In this protocol the biaxial strain in the (010) plane is varied until the minimum direct gap of Y2GeSnO7 (Cm), calculated with LAK in VASP, matches 4.15 eV within 0.01 eV. The geometries entering the calculations had been obtained earlier by relaxation with PBE. Only the settings -2.25, -1.5, -0.75 and 0 % are admissible in the runs, which means that the search proceeds over these values alone.

The first run, at 0 %, gives 4.08 eV. The extreme setting used in the first run produced a value that was too low, which leaves only one side of the range open. The run with −0.75 % follows and gives 4.11 eV.

From a straight line through the last two points, the target should lie at about −1.75 %. The closest setting that can be used is −1.5 %, which yields 4.14 eV. Since this falls inside the tolerance, the search ends, after three runs in total.